## Setting the band gap of Al5BN6 (P3m1) by variation of pressure

Task: find the pressure at which Al5BN6 (P3m1) has a band gap of 6.677 eV (tolerance 0.020 eV). Calculations are run with PBE0@PBE in GPAW. Relaxation of the structures had been done with r2SCAN in advance. The available settings are limited to 0, 2.5, 5, 7.5 and 10 GPa.

Run 1, at 0 GPa: 6.237 eV. Since the first run, at the outermost setting, came out too low, the search is confined to the settings on one side of it. The next run, at 5 GPa, gave 6.464 eV. By a straight line through the two latest results, the target lies at about 9.7 GPa. The run at 10 GPa, nearest to it, gives 6.676 eV. This is within the tolerance, and the search ends.